# A search of crystals of space group P4/mmm for a given Debye temperature

The task is to find, among 16 crystals of space group P4/mmm, one with a Debye temperature of 467.9 K ± 20.0 K. Candidates are calculated one after another with PET-OMat-S in UPET.

Known values of the mean atomic mass for the candidates are as follows.

| candidate | mean atomic mass (u) |
|---|---|
| TaWCN | 97.70 |
| TaCu2Ru | 102.28 |
| Sc3GaN4 | 32.58 |
| Mn4Co3Ni | 56.91 |
| Na4SrSe2I2 | 65.70 |
| Ti2CrAl12Mo | 35.47 |
| Co2Ni9Pt | 70.10 |
| LaPd2As2 | 100.32 |
| FeNi2Mo | 67.30 |
| Fe3Co2Pt | 80.08 |
| CaMgSn2 | 75.45 |
| Mn2Ni9Pt | 69.43 |
| Sr2MnFeO6 | 38.20 |
| MnFe6Ge | 57.83 |
| TaVCN | 64.48 |
| La2CuPd | 111.95 |

In earlier results for crystals of space group P4/mmm, those with a higher mean atomic mass mostly had a lower Debye temperature. This trend is used to decide which candidate to try next.

We start with La2CuPd. Its Debye temperature comes out as 147.4 K.

The value is too low. We move to a lower mean atomic mass and take Mn2Ni9Pt (69.43 u), which gives 434.2 K.

The straight line through the two latest results reaches the target at a mean atomic mass near 64.43 u, so TaVCN, at 64.48 u the nearest remaining choice, is calculated next. It gives 612.3 K.

From the last two points, a straight line suggests a mean atomic mass of about 68.49 u. Among those left, FeNi2Mo is closest at 67.30 u. Its result is 455.1 K.

That is within the tolerance, so this is the crystal the search was meant to find.